Search over share of As replaced by P for a chosen formation energy in Ga5InSb3As3 (Cm)

The question is which share of As replaced by P gives Ga5InSb3As3 (Cm) a formation energy of -0.2284 eV/atom, within 0.0003 eV/atom. It is answered by calculations with SevenNet-l3i5, carried out in SevenNet. Calculations are available only at the following settings: 0, 33.3, 66.7 and 100 %.

A first calculation at 66.7 % gives -0.2278 eV/atom. This is too high, and one run does not show which way to move, so a second run is made at 0 %. It gives -0.2175 eV/atom. The step went the wrong way. A run on the other side, at 100 %, yields -0.2285 eV/atom. This value is acceptable, being within the tolerance, and the search concludes with three runs in all. Interpolated between the runs, the setting for exactly -0.2284 eV/atom is about 95.2 %.